Calculations with r2SCAN in VASP are used to locate the strain along [010] under uniaxial stress at which the mean nearest-neighbour distance of Cs2MnTe2 (Ibam) reaches 3.1962 Å to within 0.0030 Å. Runs are limited to -4.5, -3, -1.5 and 0 %, and no intermediate settings are available.

The initial calculation at 0 % yields 3.2247 Å. So far the value is too high. It is known that stretching a crystal usually moves its atoms apart. The search therefore moves to −1.5 %, which gives 3.2198 Å.

The last step went the right way but not far enough, so the next run is at −4.5 %, further on. It gives 3.1727 Å. The last two results define a straight line that meets the target at about −3.0 %. At −3 %, the nearest setting available, the value is 3.1956 Å. This lies within the tolerance, and the search is complete after four runs in total.